Setting the strain along [110] under uniaxial stress to obtain a given density for Hf2TiSiO8 (I-4m2)

To find where the density of Hf2TiSiO8 (I-4m2) equals 6.783 g/cm³ within 0.004 g/cm³, we vary the strain along [110] under uniaxial stress and calculate each setting with PBEsol in GPAW 26.7.0. We compute this quantity only at -2.4, -1.2, 0, +1.2 and +2.4 %.

The first run, at 0 %, gives 6.762 g/cm³.

The value so far is too low. Since stretching a crystal usually lowers its density, the next run uses -1.2 %, which gives 6.782 g/cm³. The result meets the tolerance, and no further runs are needed.